The target was a transverse speed of sound of 3.2 km/s, within 0.1 km/s, and the candidates were 16 crystals of space group R3m. I calculated them one at a time with MACE-MPA-0 in MACE. The mean atomic mass of each candidate was already known and is listed below.

```json
[
  {"candidate": "In5P3N2", "mean atomic mass (u)": 69.5},
  {"candidate": "Ga4SbAsP2", "mean atomic mass (u)": 67.2},
  {"candidate": "HfTiWC", "mean atomic mass (u)": 105.6},
  {"candidate": "Ga4InSbP4", "mean atomic mass (u)": 63.9},
  {"candidate": "BeGeAsP", "mean atomic mass (u)": 46.9},
  {"candidate": "YTlSeS", "mean atomic mass (u)": 101.1},
  {"candidate": "ZrMoSiN", "mean atomic mass (u)": 57.3},
  {"candidate": "Zn4Te2SeS", "mean atomic mass (u)": 78.5},
  {"candidate": "TiNb2Co7Mo3", "mean atomic mass (u)": 71.9},
  {"candidate": "HfTaVC2", "mean atomic mass (u)": 86.9},
  {"candidate": "AlIn4Sb2As3", "mean atomic mass (u)": 95.5},
  {"candidate": "Co3NiRu3", "mean atomic mass (u)": 77.0},
  {"candidate": "TiWSiC", "mean atomic mass (u)": 68.0},
  {"candidate": "Bi5Sb3", "mean atomic mass (u)": 176.3},
  {"candidate": "HfWSnC", "mean atomic mass (u)": 123.3},
  {"candidate": "GaBP2", "mean atomic mass (u)": 35.6}
]
```

For crystals of space group R3m, a higher mean atomic mass had mostly gone with a lower transverse speed of sound in earlier results. I chose candidates with that in mind.

First I calculated GaBP2. Its transverse speed of sound was 3.5 km/s. Too high, so I moved to a higher mean atomic mass and tried BeGeAsP, whose mean atomic mass is 46.9 u. The result was 3.1 km/s. Since that was close enough to 3.2 km/s, this crystal was the one sought.